Here the question is at which pressure the mean nearest-neighbour distance of AlInCdO4 (R3m) comes to 1.96 Å (within 0.01 Å). Calculations with PBE in CP2K provide the answer. Runs are available at 0, 5, 10 and 15 GPa and at no other settings.

Beginning at 0 GPa, we find 2.02 Å. The value so far is too high. Since pressure usually brings the atoms closer together, the next run moved to 10 GPa, which gave 1.98 Å. The linear estimate based on the last two runs is about 15.0 GPa. Running at 15 GPa, the nearest setting on offer, gives 1.96 Å. This is close enough to 1.96 Å to satisfy the tolerance, and the search stops at this point.